Calculations with PBE in the unnamed plane-wave code are used, one candidate at a time, to find which of 12 crystals of space group Amm2 has a volume per atom of 28.54 Å³ to within 0.50 Å³. Already known for all candidates, the mean atomic mass is collected in the table below.

```json
[
  {"candidate": "BaSrPt2Sb6", "mean atomic mass (u)": 134.6},
  {"candidate": "Co9Rh", "mean atomic mass (u)": 63.3},
  {"candidate": "MgGeSnO5", "mean atomic mass (u)": 37.0},
  {"candidate": "SiSn3C4", "mean atomic mass (u)": 54.0},
  {"candidate": "Fe3CoNiPd", "mean atomic mass (u)": 65.3},
  {"candidate": "Zn2Cd2SeS3", "mean atomic mass (u)": 66.3},
  {"candidate": "Ag3Sn4", "mean atomic mass (u)": 114.1},
  {"candidate": "TiTaAl4", "mean atomic mass (u)": 56.1},
  {"candidate": "Ba4ZrHfTi2O12", "mean atomic mass (u)": 55.3},
  {"candidate": "ScNb2AlPb4O12", "mean atomic mass (u)": 63.9},
  {"candidate": "CaHf2SnO6", "mean atomic mass (u)": 61.2},
  {"candidate": "Cd4Sn2TeSeS4", "mean atomic mass (u)": 85.2}
]
```

The choice of the next candidate draws on earlier results for crystals of space group Amm2: there, a higher mean atomic mass mostly accompanies a larger volume per atom.

A first calculation for Ba4ZrHfTi2O12 yields 14.20 Å³. With the value too low, Ag3Sn4 follows, having a higher mean atomic mass of 114.1 u. It gives 23.63 Å³. Since the value is too low, a crystal with a higher mean atomic mass is chosen next. This is BaSrPt2Sb6, with 134.6 u, and it gives 28.20 Å³. Since the result is close enough to the target of 28.54 Å³, this is the crystal sought, found after three runs.